The density of LiZn4Bi2P (P4/mmm) is to reach 6.063 g/cm³, within 0.030 g/cm³, by a suitable choice of pressure. Calculations with PBEsol in VASP 6.6.1 find it. We may compute the crystal at 0, 1.5, 3 and 4.5 GPa and at no other setting.

We begin at 0 GPa and obtain 5.622 g/cm³. So far the result is too low, and pressure raises the density. This points to 1.5 GPa, which gives 5.868 g/cm³. The last two runs, joined by a straight line, meet the target at about 2.7 GPa. At 3 GPa, the nearest setting, the result is 6.083 g/cm³. This is within the tolerance, and the search stops here, after three runs.